Calculations with PBEsol in PySCF are used to determine the biaxial strain in the (001) plane at which the minimum direct gap of SnO2 (P4_2/mnm) equals 0.56 eV, within a tolerance of 0.02 eV. Structural relaxation was carried out beforehand, with PBE. Runs are available at -2, -1, 0, +1 and +2 % and at no other settings.

The run at 0 % serves as a starting point and gives 0.40 eV. The value is below the target, and one run alone does not indicate the direction of change. A second run at +1 % gives 0.32 eV.

A linear estimate from the last two runs places the target near -2.0 %. We therefore run at -2 %, the closest setting available, and obtain 0.56 eV. Since this is within the tolerance, the search is complete.